The question here is at which strain along [100] under uniaxial stress the mean nearest-neighbour distance of ScGaN2 (P4/mmm) reaches 2.1541 Å, within 0.0010 Å. Calculations with PET-OMAD-S in UPET are used to answer it. Calculations are available only at the following settings: -2.4, -1.6, -0.8 and 0 %.

At 0 %, the first run gives 2.1792 Å.

The value so far is too high. Since stretching a crystal usually moves its atoms apart, the next setting to try is -0.8 %, which gives 2.1707 Å.

A straight line through the last two runs reaches the target at about -2.36 %. The nearest available setting is -2.4 %, which gives 2.1540 Å.

That is close enough to the target of 2.1541 Å, and the search stops.

For reference, all of the runs discussed so far are collected in the following table in the order in which they were made.

| strain (%) | mean nearest-neighbour distance (Å) |
|---|---|
| 0 | 2.1792 |
| -0.8 | 2.1707 |
| -2.4 | 2.1540 |